## Search among crystals with the cubic perovskite structure that contain oxygen for a crystal with a given volume per atom

Candidates from 13 crystals with the cubic perovskite structure that contain oxygen are calculated one by one with r2SCAN in VASP until one has a volume per atom of 14.621 Å³ within 0.100 Å³. The table gives the known mean atomic mass of each candidate.

| candidate | mean atomic mass (u) |
|---|---|
| SrWO3 | 64 |
| TiSnO3 | 43 |
| LuYO3 | 62 |
| VPbO3 | 61 |
| CaGeO3 | 32 |
| SrSiO3 | 33 |
| YTiO3 | 37 |
| GeSnO3 | 48 |
| CaMnO3 | 29 |
| MgHfO3 | 50 |
| CrPbO3 | 61 |
| SiPbO3 | 57 |
| BaRuO3 | 57 |

Previous results for crystals with the cubic perovskite structure that contain oxygen link a higher mean atomic mass mostly to a larger volume per atom, and the choice is based on this.

1. First, TiSnO3 is calculated, giving 12.002 Å³.
2. This is too low, so a crystal with a higher mean atomic mass follows: LuYO3 (62 u), which gives 14.631 Å³.

It is thus the crystal sought, identified after two runs.